Which of 13 crystals that contain zirconium has an effective hole mass of 0.517 mₑ, within 0.060 mₑ? We calculate the effective hole mass for one candidate at a time with PBEsol in GPAW 26.7.0. The table below gives the minimum direct gap for each candidate, as obtained in earlier calculations.

```
candidate     structure  minimum direct gap (eV)
Zr5SiN8           F-43m                     0.86
BaZrB2O6            R-3                     4.32
Ba3ZrTi2O9        P-3m1                     2.28
CaZrTa2O8            C2                     3.66
ZrHfTiPb3O9        P3m1                     2.73
ZrAl2PbO6           R32                     2.73
Rb2Zr2Au2PN3       Fmm2                     0.56
Zr2GeSnO8          Cmm2                     2.51
Zr3TiO8           I-42m                     3.50
ZrSiC2               Cm                     0.41
ZrHf2TiS8           I-4                     0.64
Sr2ZrPbO6          P4/m                     1.74
ZrTiPb2O6          I4/m                     2.21
```

Within crystals that contain zirconium, earlier results show the minimum direct gaps and effective hole masses mostly rising together, with a larger minimum direct gap usually meaning a larger effective hole mass. This is what guides our choice.

Zr3TiO8 goes first, with an effective hole mass of 1.582 mₑ.

The result is above the target, so we pick a crystal with a smaller minimum direct gap. Sr2ZrPbO6, at 1.74 eV, gives 1.179 mₑ.

To bring the result down, we choose ZrHf2TiS8, whose minimum direct gap is smaller at 0.64 eV. The calculation gives 0.479 mₑ.

With this result inside the tolerance, the search has found its crystal after three runs.